Out of 11 films that contain oxygen, the goal is one with an ionisation energy of 3.8 eV, within 0.1 eV. Candidates are calculated one after another with PBEsol in CP2K 2026.2.

The band gap of every candidate is available from previous calculations, listed below.

```
candidate          crystal structure                     film  band gap (eV)
ZnCdO2(010)                   Pmc2_1                   12.0 Å           0.43
Sr2TiO4(001)                  I4/mmm                   12.5 Å           2.03
Li2TaSbO6(11-20)                 R-3                   10.3 Å           2.31
Ba2PbO4(001)                  I4/mmm                    6.6 Å           1.79
Hf3W2O10(001)                      –    8 Å, W at the surface           0.17
Si5Se2O8(0001)                     –   9 Å, Se at the surface           2.33
LaTaO4(010)                   Cmc2_1                    7.3 Å           3.51
LiScO2(001)                 P4_12_12                    4.9 Å           3.34
ZnMoO4(110)                     P2/c                    3.6 Å           3.02
Sc2AlCu3O6(11-20)                  –  10 Å, Al at the surface           2.05
NbInO4(001)                     P2/c                    5.1 Å           2.62
```

Earlier results for films that contain oxygen show that those with a larger band gap mostly have a higher ionisation energy. That is a useful guide when choosing the next candidate. The first candidate is NbInO4(001), and its ionisation energy comes out at 7.0 eV. The result is above the target, so I moved to a crystal with a smaller band gap, namely ZnCdO2(010) (0.43 eV). That gives 5.7 eV. To bring the value down, the next candidate needs a smaller band gap. That is Hf3W2O10(001), with 0.17 eV, which gives 3.8 eV. So this crystal is the one, found after three runs.